# NaInO2 (R-3m): adjusting strain along [0001] under uniaxial stress to reach a chosen density

Goal: find the strain along [0001] under uniaxial stress at which the density of NaInO2 (R-3m) reaches 5.609 g/cm³, within 0.004 g/cm³. We run PBE+D4 calculations in VASP 6.6.1. The setup allows runs at -2.25, -1.5, -0.75 and 0 % and at no other settings.

The run at -1.5 % gives 5.640 g/cm³. So far the value is too high, and stretching a crystal usually lowers its density. This points to 0 % as the next setting. It gives 5.581 g/cm³. From the last two runs a straight line gives roughly -0.71 %. We take -0.75 % as the nearest setting. Result: 5.611 g/cm³. This meets the target of 5.609 g/cm³, so no further runs are needed.